Target: a volume per atom of 10.43 Å³ (tolerance 0.01 Å³) for HfW2Mo3N6 (P-3m1), adjusted through the biaxial strain in the (11-20) plane. Method: PET-OMAD-S, UPET 0.3.1. Within this data set, the setting takes the values 0, +0.75, +1.5 and +2.25 % only.

The search starts at +0.75 %, with a result of 10.23 Å³. The value obtained so far is too low, and stretching a crystal usually gives it more volume. The search therefore moved to +2.25 %, where the result is 10.43 Å³. The deviation from the target of 10.43 Å³ is within the tolerance, and the search ends after two runs.